We want to find the biaxial strain in the (0001) plane at which Pb5Te2S3 (R-3m) has a density of 7.950 g/cm³, to within 0.010 g/cm³, using PBEsol calculations in VASP. Calculations are available only at the following settings: -1.6, -0.8, 0, +0.8 and +1.6 %.

At 0 %, the first run gives 8.067 g/cm³. The value so far is too high. Since stretching a crystal usually lowers its density, the next setting to try is +1.6 %, which gives 7.957 g/cm³. This is within the tolerance, so the search ends here after two runs.